The task is to find which of 10 crystals that contain copper has a formation energy of -0.539 eV/atom, within 0.030 eV/atom. We calculate the formation energy one candidate at a time with PBE in CP2K.

For each candidate, the mean nearest-neighbour distance is known from earlier calculations and appears in the following table.

```
candidate          mean nearest-neighbour distance (Å)
Cu3AgRu4 (R-3m)                                 2.6725
AlCdNiCu (F-43m)                                2.6575
Al5CuPt2 (Pm)                                   2.5646
TaCu (R-3m)                                     2.8006
In2Cu (I4/mcm)                                  2.8212
Al4Cu (I4/mmm)                                  2.7103
Fe2Cu2SbAs (P4mm)                               2.5953
GaCuSi2O6 (C2/c)                                1.6774
CuRu (WC type)                                  2.6446
Ni3Cu3Sn2 (Pm)                                  2.5814
```

The choice draws on earlier results for crystals that contain copper: where the mean nearest-neighbour distance is larger, the formation energy is mostly higher as well.

First, In2Cu yields 0.009 eV/atom. Too high. The next choice is Al5CuPt2, with a smaller mean nearest-neighbour distance of 2.5646 Å, and it returns -0.521 eV/atom. The result lies within the tolerance, so this is the crystal we look for, found after two runs.